Which of 11 crystals that contain gold has a mean nearest-neighbour distance of 2.413 Å, within 0.020 Å? The mean nearest-neighbour distance is calculated for one candidate at a time with PBE in VASP.

The mean atomic mass of each candidate is listed below. These values are already known.

| candidate | structure | mean atomic mass (u) |
|---|---|---|
| Zn2AgAu | Heusler | 108.9 |
| NiAu3 | Cu3Au type | 162.4 |
| CoAuAs2 | P-3m1 | 101.4 |
| AuB3O6 | C2 | 32.5 |
| In2Au | R3m | 142.2 |
| AgAu4 | R-3m | 179.2 |
| AlAuTeS | R3m | 95.9 |
| In2Ni2AgAu | P-6m2 | 108.6 |
| NaAu | CsCl type | 110.0 |
| GaAuS2 | P3m1 | 82.7 |
| AgAu5 | C2/m | 182.1 |

Earlier results on crystals that contain gold give a trend. Where the mean atomic mass is higher, the mean nearest-neighbour distance is mostly larger. The choice of candidate follows it. The search starts with CoAuAs2, whose mean nearest-neighbour distance is 2.489 Å. Since this exceeds the target, the search moves to a lower mean atomic mass. AlAuTeS has 95.9 u and gives 2.405 Å. This meets the target. AlAuTeS has 2.405 Å, against 2.413 Å.